Calculations with LDA (VWN), performed in FLEUR MaX-R8.1 for one candidate at a time, are used to find which of 8 crystals of space group R-3c that contain oxygen has a minimum direct gap of 6.005 eV to within 0.100 eV. The crystal structures used in these calculations had previously been relaxed with PBEsol. As a basis for the selection, the table lists the previously known mean atomic mass of each candidate.

<table>
<tr><th>candidate</th><th>mean atomic mass (u)</th></tr>
<tr><td>In2O3</td><td>55.5</td></tr>
<tr><td>LaLuO3</td><td>72.4</td></tr>
<tr><td>LaScO3</td><td>46.4</td></tr>
<tr><td>Al2O3</td><td>20.4</td></tr>
<tr><td>LaYO3</td><td>55.2</td></tr>
<tr><td>LaAlO3</td><td>42.8</td></tr>
<tr><td>YAlO3</td><td>32.8</td></tr>
<tr><td>TaAgO3</td><td>67.4</td></tr>
</table>

Since earlier results for crystals of space group R-3c that contain oxygen show a smaller minimum direct gap mostly where the mean atomic mass is higher, the candidates are chosen with this in view. For LaLuO3, the first candidate, the minimum direct gap comes out as 3.816 eV. The value is below the target. A lower mean atomic mass is therefore sought, and LaScO3 (46.4 u) is calculated next, giving 3.986 eV. This is too low, so a crystal with a lower mean atomic mass is taken next. The choice is Al2O3, with a mean atomic mass of 20.4 u, and it gives 6.072 eV. It is thus the crystal that was sought, and the search ends here.